The mean nearest-neighbour distance of ZrTiO4 (Cm) is to reach 1.9047 Å, within 0.0004 Å, by choice of the strain along [010] under uniaxial stress. Runs use LDA in SIESTA. The available settings are limited to -1.6, -0.8, 0, +0.8 and +1.6 %.

A first run at 0 % yields 1.9021 Å. The value so far is too low. Since stretching a crystal usually moves its atoms apart, the next run uses +1.6 %, which gives 1.9059 Å.

By a straight line through the last two runs, the target lies near +1.09 %. At +0.8 %, the nearest available setting, the result is 1.9047 Å. With 1.9047 Å, the run at +0.8 % meets the target after three runs.

The following table collects the runs in the sequence in which they were performed.

\begin{tabular}{lr}
\hline
strain (\%) & mean nearest-neighbour distance (Å) \\
\hline
0 & 1.9021 \\
1.6 & 1.9059 \\
0.8 & 1.9047 \\
\hline
\end{tabular}